This section identifies which of 11 crystals of space group Pmn2_1 has a minimum direct gap of 2.20 eV, within 0.08 eV. The minimum direct gap is calculated for one candidate at a time with rev-vdW-DF2 in VASP. Values of volume per atom for the candidates, obtained in earlier calculations, are collected in the table below.

| candidate | volume per atom (Å³) |
|---|---|
| W2TeS3 | 20.09 |
| Ge2BrN | 19.34 |
| Ga2NCl | 17.79 |
| SiCN2 | 9.02 |
| SrSiS2F2 | 20.25 |
| WMoO6 | 12.74 |
| Al2NCl | 16.95 |
| MgSnF4 | 12.81 |
| In2NCl | 21.80 |
| Tl2NCl | 24.02 |
| W2Se3S | 19.99 |

Earlier results for crystals of space group Pmn2_1 show that those with a larger volume per atom mostly have a smaller minimum direct gap. This trend guides the choice of candidates.

1. The initial calculation, for SiCN2, yields 2.35 eV.
2. This is too high, so a crystal with a larger volume per atom is taken next: WMoO6, whose volume per atom is 12.74 Å³. It gives 2.18 eV.

This crystal is therefore the one sought, and the search ends.